Calculations with PET-OMAD-S in UPET were used to locate the strain along [1-100] under uniaxial stress at which the transverse strain of AlP (wurtzite) came to 0.238 %, within 0.050 %. Only the settings -2, -1, +1 and +2 % were available for the calculations.

We started at −2 % and obtained 0.538 %. The next step followed from the fact that a crystal that is stretched in one direction usually shrinks across it. Given that the value so far was too high, −1 % was evaluated and produced 0.267 %. This value fell within the tolerance, so the search was concluded after two runs.